Sought: a crystal among 14 crystals that contain indium whose volume per atom is 27.56 Å³, within 0.90 Å³. The volume per atom is obtained with PET-OMat-S+D3(BJ) in UPET 0.3.1, for one candidate at a time. The mean atomic mass of each candidate is already known and is listed below.

\begin{tabular}{lr}
\hline
candidate & mean atomic mass (u) \\
\hline
Al2GaInSb2P2 (Cm) & 68 \\
Ga2In4As3P3 (Cm) & 76 \\
KInTe2 (I4/mcm) & 102 \\
LiInS2 (I-42d) & 46 \\
ScAl4Ga2InP8 (Pm) & 41 \\
InBN2 (P-4m2) & 38 \\
YInN2 (P-4m2) & 58 \\
Sc9AlIn2N12 (C2/m) & 35 \\
In2Te5 (I4/m) & 124 \\
Ga5InSe6 (Cm) & 78 \\
Al3GaIn2P6 (Cm) & 47 \\
Ga3InAs4 (P-43m) & 78 \\
GaIn2P3 (I-4m2) & 65 \\
Ga3InSe4 (Cm) & 80 \\
\hline
\end{tabular}

For crystals that contain indium, earlier results indicate that the mean atomic mass and the volume per atom mostly rise together. Candidates were therefore chosen on this basis.

The calculation for the first candidate, Sc9AlIn2N12, yields 11.23 Å³. A crystal with a higher mean atomic mass is required, as the last value is too low. KInTe2, whose mean atomic mass is 102 u, yields 33.50 Å³. The straight line through the two latest results indicates a mean atomic mass of about 84 u. Among those left, Ga3InSe4, at 80 u, is nearest. It yields 25.70 Å³. For the mean atomic mass, the data obtained so far and the rule guiding the search place the wanted crystal between 80 u and 102 u. No untried candidate is found in this range, and the search is therefore closed without a match. Across three runs, the result nearest to 27.56 Å³ was recorded for Ga3InSe4, at 25.70 Å³.